The aim is to find, among 8 crystals that contain strontium, a crystal whose density is 6.438 g/cm³ to within 0.200 g/cm³. The density was computed with r2SCAN+rVV10 in the unnamed code, one candidate at a time.

The table below lists the mean atomic mass of each candidate, which is already known.

| candidate | structure | mean atomic mass (u) |
|---|---|---|
| SrHf3O6 | P4/mmm | 72 |
| SrPtS2O | Cmcm | 73 |
| SrSnO2 | P4mm | 60 |
| SrTi3O6 | P4/mmm | 33 |
| SrZr3O6 | P4/mmm | 46 |
| SrGeCO | P3m1 | 47 |
| Sr2NbPbO6 | P4/mmm | 57 |
| SrHf2PbO6 | Imm2 | 75 |

For crystals that contain strontium, earlier results indicate that the density is mostly higher where the mean atomic mass is higher. The choice of candidates follows this trend.

1. We started with SrHf2PbO6, which gives 9.076 g/cm³.
2. Since the result is too high, we moved to a lower mean atomic mass and calculated Sr2NbPbO6 (57 u), obtaining 6.498 g/cm³.

This crystal is the one we were looking for, and the search ends here.